Finding a crystal of a chosen longitudinal speed of sound among crystals that contain arsenic

A search is made among 9 crystals that contain arsenic for a longitudinal speed of sound of 4.56 km/s, within 0.05 km/s. One candidate at a time is calculated, with r2SCAN+rVV10 in the unnamed plane-wave code.

Known mean nearest-neighbour distance of the candidates, from previous calculations:

```
candidate	structure	mean nearest-neighbour distance (Å)
AlGaSbAs	R3m	2.50
MgSiAsP	I2_12_12_1	2.35
GaInAs2	Amm2	2.50
RbPb2AsBr2	P-6m2	3.17
GaAlAs2	P-4m2	2.45
In3As2P	P3m1	2.59
In4As3P	Amm2	2.59
In6SbAs2P3	P31m	2.59
GaInAs2	P-4m2	2.51
```

Among crystals that contain arsenic, a larger mean nearest-neighbour distance has mostly gone with a lower longitudinal speed of sound in earlier results. The choice is guided by this.

First candidate: MgSiAsP. Result: 6.29 km/s. The value lies above the target. A larger mean nearest-neighbour distance is therefore sought, and In3As2P, at 2.59 Å, gives 4.42 km/s. Since the last value falls short of the target, a candidate with a smaller mean nearest-neighbour distance is chosen. GaInAs2 (P-4m2) (2.51 Å) gives 4.56 km/s. The target of 4.56 km/s is met by this crystal. The search is complete after three runs.